# The minimum direct gap of crystals of space group R3m and the search for a given value

Which of 13 crystals of space group R3m has a minimum direct gap of 1.2 eV, within 0.1 eV? To find out, I calculated the minimum direct gap of the candidates one at a time with AM05 in SIESTA. The crystal structures had been relaxed beforehand with PBEsol. The mean atomic mass is already known for every candidate and is listed below:

| candidate | mean atomic mass (u) |
|---|---|
| AlInP2 | 51 |
| Zn5Te2Se2S | 77 |
| VInC2 | 47 |
| VGaC2 | 36 |
| SiC | 20 |
| VAlC2 | 25 |
| YSc3InN5 | 41 |
| GeSn4Te4Se | 114 |
| Al2O3 | 20 |
| AlGa2In2As5 | 77 |
| VTlC2 | 70 |
| CdPbSeS | 108 |
| Al2GaIn2As5 | 73 |

The search was guided by a trend seen in earlier results for crystals of space group R3m, namely that a higher mean atomic mass mostly comes with a smaller minimum direct gap.

Starting with GeSn4Te4Se, I obtained a minimum direct gap of 0.2 eV. This value is too low. A lower mean atomic mass was called for, so I chose Zn5Te2Se2S, at 77 u, which gave 0.6 eV. That is too low, so I took a crystal with a lower mean atomic mass next: VTlC2, with a mean atomic mass of 70 u. It gave 0.7 eV. On a straight line through the two latest results, the target corresponds to a mean atomic mass of about 35 u. Among the remaining crystals, VGaC2 is closest at 36 u. It gave 1.4 eV. A linear estimate from the last two results gives a mean atomic mass of about 46 u. The closest remaining candidate is VInC2, with 47 u, which gave 1.2 eV. This is the crystal sought. The search took five runs in total.